I looked for the pressure at which the Fermi velocity of TiSe2 (CdI2 type) hits 4.60 ×10⁵ m/s (tolerance 0.02 ×10⁵ m/s), using LDA (VWN) in FLEUR MaX-R8.1. The structures were relaxed with PBE+D3(BJ) beforehand. Runs are only available at 0, 1.5, 3 and 4.5 GPa.

First run at 0 GPa, result 4.25 ×10⁵ m/s. 1.5 GPa comes next, because the first run sat at the limit of the settings and fell short, leaving only one side. It gives 4.46 ×10⁵ m/s. The last two runs, joined by a straight line, put the target near 2.5 GPa. The closest available, 3 GPa, gives 4.61 ×10⁵ m/s. That meets the target of 4.60 ×10⁵ m/s within the tolerance, so no further runs are needed.